At what strain along [11-20] under uniaxial stress does the transverse strain of NaLi2H3 (P-3m1) come to 0.29 %, within 0.03 %? This is settled by calculations with PBE in CP2K 2026.2. Runs could be performed at -2, -1, +1 and +2 % and at no other settings.

A first calculation at -1 % gives 0.14 %.
Since a crystal that is stretched in one direction usually shrinks across it and the present value is too low, -2 % is the natural next setting. It yields 0.28 %.
This falls within the tolerance, which concludes the search.